Calculations with PET-OMat-S in UPET 0.3.1 were run to find the biaxial strain in the (001) plane that brings the density of PbCl2 (Pnma) to 5.24 g/cm³, within 0.01 g/cm³. Runs are restricted to 0, +1.5, +3 and +4.5 %, and no intermediate settings can be computed.

At 0 %, the first run gives 5.46 g/cm³.

Because stretching a crystal usually lowers its density, a value that is too high calls for a move toward +3 %. The run there gives 5.31 g/cm³.

According to a straight line through the last two runs, about +4.4 % should meet the target. The run at +4.5 %, the closest setting, gives 5.24 g/cm³.

With this, the search is complete after three runs.